Matching a required formation energy within crystals of space group Cmcm

Target: formation energy of -2.033 eV/atom (tolerance 0.090 eV/atom). Candidates: 10 crystals of space group Cmcm. Method: r2SCAN, VASP 6.6.1, one candidate per run. Values of the mean nearest-neighbour distance, known from earlier calculations, are:

| candidate | mean nearest-neighbour distance (Å) |
|---|---|
| MgAl2 | 2.891 |
| YRe2GeC | 2.213 |
| Cu2AgBr3 | 2.554 |
| TlGeI3 | 3.104 |
| ZrPt | 2.773 |
| NbCrO4 | 1.865 |
| TaFeO4 | 1.869 |
| KTaO3 | 2.028 |
| Al2SiO5 | 1.774 |
| CsYHgSe3 | 2.855 |

Among crystals of space group Cmcm, a larger mean nearest-neighbour distance has mostly gone with a higher formation energy in earlier results, and the search uses this.

The first candidate is MgAl2. Its formation energy is 0.024 eV/atom. Above target. A candidate with a smaller mean nearest-neighbour distance is taken: KTaO3, mean nearest-neighbour distance = 2.028 Å, giving -2.683 eV/atom. Fitting a straight line to the last two points gives a mean nearest-neighbour distance of about 2.235 Å. YRe2GeC, at 2.213 Å, is the nearest match left. It yields -0.379 eV/atom. Status: no match. Expected mean nearest-neighbour distance range, from the results so far and the search rule: 2.028 Å to 2.213 Å. Untried candidates in that range: none. Closest result: KTaO3, with -2.683 eV/atom.